## Crystals of three elements with a chosen longitudinal speed of sound

This entry searches 9 crystals of three elements for one with a longitudinal speed of sound of 5.624 km/s, within 0.090 km/s. Each candidate is calculated in turn with PET-OMAD-S in UPET. Earlier calculations already give the mean nearest-neighbour distance for every candidate, as listed here.

```
candidate  structure  mean nearest-neighbour distance (Å)
GaIn5P6         P31m                                2.466
AlWB            Cmcm                                2.159
Na6CdI8        Fm-3m                                3.100
WGeC2           P3m1                                1.996
Pd4Se5S3          R3                                2.362
Cu2AgRu         P3m1                                2.569
ZrMoC2         P-6m2                                2.204
Ga3Sb2As        P3m1                                2.548
Ta5NbC6         C2/m                                2.210
```

Among crystals of three elements, a larger mean nearest-neighbour distance has mostly gone with a lower longitudinal speed of sound in earlier results. That is a useful guide for picking the next candidate.

1. The first candidate is Cu2AgRu, and its longitudinal speed of sound comes out as 4.814 km/s.
2. Too low. Moving to a smaller mean nearest-neighbour distance, the next choice is Pd4Se5S3 (2.362 Å), which yields 4.144 km/s.
3. With Pd4Se5S3, the result went the wrong way. The mean nearest-neighbour distance alone does not decide the outcome, and the search carries on. Since the result is below the target, a crystal with a smaller mean nearest-neighbour distance comes next. WGeC2, at 1.996 Å, gives 5.576 km/s.

The result falls within the tolerance, so this crystal is the answer and no more candidates need checking.